### Among crystals of space group P6_3mc: which crystal has the band gap we need

Our candidates are 9 crystals of space group P6_3mc. The goal is a band gap of 5.71 eV, within 0.20 eV. Each calculation uses mBJ in VASP 6.6.1 and covers one crystal. The structures used here come from an earlier relaxation with r2SCAN. We do not need to calculate the mean atomic mass. It is known for all candidates:

```
candidate  mean atomic mass (u)
CdS                        72.2
CaAlAsO                    39.5
SiGeO4                     27.5
K6ZnSe4                    56.0
TiSiC2                     25.0
HgS                       116.3
CaHgSO                     72.2
MgZn4O5                    36.6
ZnS                        48.7
```

Earlier results for crystals of space group P6_3mc show that those with a higher mean atomic mass mostly have a smaller band gap. We use this to guide the choice. First up is CaAlAsO, with a band gap of 2.88 eV. We are below the target. So we look for a lower mean atomic mass. SiGeO4, at 27.5 u, gives 7.10 eV. A straight line through the last two results puts the target at a mean atomic mass of about 31.5 u. Of the crystals left, MgZn4O5 comes nearest, at 36.6 u. It gives 2.90 eV. After three runs, the search stops here without a match. The results so far, read together with the rule that guided the search, put the wanted mean atomic mass between 27.5 u and 36.6 u. None of the untried candidates falls in that range. The closest result was for SiGeO4, at 7.10 eV.